The target is a formation energy of -1.63 eV/atom, with a tolerance of 0.10 eV/atom, among 13 crystals that contain titanium. Each candidate is calculated in turn with PBE in VASP.

Known values of mean atomic mass for all candidates are listed here.

| candidate | structure | mean atomic mass (u) |
|---|---|---|
| Ti2WMoSi8 | C222 | 50.02 |
| TiVO4 | P2_1/m | 27.13 |
| TiGe3 | Pm-3n | 66.44 |
| TiNb3 | Fm-3m | 81.65 |
| ZrHfTi4N6 | P3m1 | 45.44 |
| Cs2TiWBr6 | P-3m1 | 97.70 |
| CeTi2Ga2Sb | P4mm | 82.84 |
| Ti2CrCN2 | P-3m1 | 31.29 |
| Ti5CN4 | I4/m | 30.74 |
| Ti2NbSnO8 | Imm2 | 36.28 |
| TiTaAlC | P-3m1 | 66.95 |
| TiW4 | C2/m | 156.65 |
| LaTiAlGeO6 | F-43m | 38.24 |

Among crystals that contain titanium, a higher mean atomic mass has mostly gone with a higher formation energy in earlier results, and the search uses this as a guide.

1. The first candidate is Cs2TiWBr6, and its formation energy comes out as -1.08 eV/atom.
2. The result exceeds the target. Moving to a lower mean atomic mass, the next candidate is TiNb3 (81.65 u), which gives 0.03 eV/atom.
3. The result for TiNb3 moved away from the target, against the rule of thumb, so mean atomic mass is not all that counts. The search goes on. Since the value is above the target, a candidate with a lower mean atomic mass is chosen: TiVO4, at 27.13 u. Its result is -2.71 eV/atom.
4. A straight line through the last two results puts the target at a mean atomic mass of about 48.62 u. Of the remaining candidates, Ti2WMoSi8 comes nearest (50.02 u), and it gives -0.46 eV/atom.
5. The last two results, joined by a straight line, point to a mean atomic mass near 38.12 u. Next is LaTiAlGeO6, whose mean atomic mass of 38.24 u is the closest remaining. The result is -2.67 eV/atom.
6. Drawing a straight line through the last two points, the target lies near a mean atomic mass of 43.78 u. The closest candidate left is ZrHfTi4N6, at 45.44 u, with a result of -1.71 eV/atom.

The search ends here, since this crystal meets the target of -1.63 eV/atom.